Question: which of 10 crystals of three elements has a band gap of 1.90 eV, within 0.20 eV? The band gap is calculated for one candidate at a time with PBE in Quantum ESPRESSO 7.5.

Below are the candidates with their formation energy, obtained in earlier calculations.

```
candidate	structure	formation energy (eV/atom)
HfTi2N3	Immm	-1.72
LaGaSe3	R3c	-1.16
Mn3CdTe4	P-3m1	-0.11
Hf2AgSb3	P-4m2	-0.33
TiPbN2	R-3m	-0.37
Li6CdCl8	Fm-3m	-1.69
WMoO6	Fm-3m	-1.98
YInN2	P4/nmm	-0.72
Mn2Co2N	Cmmm	-0.11
CaMgF4	Cmcm	-3.67
```

Earlier results for crystals of three elements show that those with a higher formation energy mostly have a smaller band gap. This guides the choice of candidates.

The first candidate is Mn2Co2N, and its band gap comes out as 0.00 eV.

Since the result falls short, LaGaSe3 is chosen for its lower formation energy of −1.16 eV/atom. Result: 1.81 eV.

That matches the target of 1.90 eV, and the search ends after two runs.